Calculations with PBEsol in VASP are used to find the strain along [0001] under uniaxial stress at which the mean nearest-neighbour distance of Hf3Ti2N5 (R-3m) equals 2.1868 Å to within 0.0004 Å. The search is confined to -1, 0, +1 and +2 %, since runs are possible at these settings only.

A first run at 0 % gives a value of 2.1808 Å.
Status: the value is too low. It is known that stretching a crystal usually moves its atoms apart. Setting +2 % lies on the side this indicates, and its result is 2.1870 Å.
That meets the target of 2.1868 Å within the set tolerance, so no further runs are needed.
An interpolation between the runs places exactly 2.1868 Å at about +1.94 %.